# Tuning the in-plane stress of Mn5Si3 (P6_3/mcm) by biaxial strain in the (0001) plane

At which biaxial strain in the (0001) plane does the in-plane stress of Mn5Si3 (P6_3/mcm) reach 6.8 GPa, within 2.0 GPa? Calculations with PBEsol in VASP answer this. Runs are available only at -3, -1.5, +1.5 and +3 %.

A first calculation at +3 % yields 14.3 GPa. It is known that more stretching needs more tensile stress. The value so far being too high, +1.5 % was chosen next and gave 7.6 GPa. This meets the target of 6.8 GPa within the tolerance, and the search stops after two runs.